The workflow calculates the mean nearest-neighbour distance of 8 crystals of four elements, one at a time. It stops when a result lies within 0.030 Å of 2.025 Å. The calculations use LDA in CP2K 2026.2. The mean atomic mass of every candidate is already known and is listed below.

```
candidate              mean atomic mass (u)
Sn2NClF4 (Pmmm)                        45.4
GeBi2Te2S2 (I-4m2)                    115.7
AlB4PN4 (Cm)                           15.7
VGeBC (R3m)                            36.6
SiGeSnN4 (I2_12_12_1)                  39.4
ScFeBi2O6 (R3)                         61.5
SiGe2Sn3N8 (C2)                        45.8
GaIn2Se2S2 (P3m1)                      74.5
```

In earlier results for crystals of four elements, the mean atomic mass and the mean nearest-neighbour distance mostly rise together. Candidates with a higher mean atomic mass are therefore expected to have a larger mean nearest-neighbour distance. This guides the choice.

The first candidate is GaIn2Se2S2. Its mean nearest-neighbour distance comes out as 2.476 Å. The value is too high. SiGeSnN4 is calculated next, because its mean atomic mass of 39.4 u is lower. The result is 1.788 Å. Fitting a straight line to the last two results gives a mean atomic mass of about 51.5 u. Of the candidates left, SiGe2Sn3N8 is closest, with 45.8 u. It yields 1.826 Å. This result is too low. The next candidate therefore has a higher mean atomic mass. It is ScFeBi2O6, with a mean atomic mass of 61.5 u. Its result is 2.045 Å. This crystal is the one that was looked for. The search ends here.